Our target is a density of 3.48 g/cm³ for C (diamond), within 0.01 g/cm³, and the setting to vary is the strain along [001] under uniaxial stress. Each run is a Tersoff calculation in LAMMPS 22 Jul 2025. Only certain settings are open to the calculations here, namely 0, +1.5, +3 and +4.5 %.

At 0 %, the starting point, the result is 3.52 g/cm³.

Because stretching a crystal usually lowers its density, a value that is too high points towards +1.5 %. Running that setting yields 3.48 g/cm³. The result is within the tolerance, so the search finishes after two runs.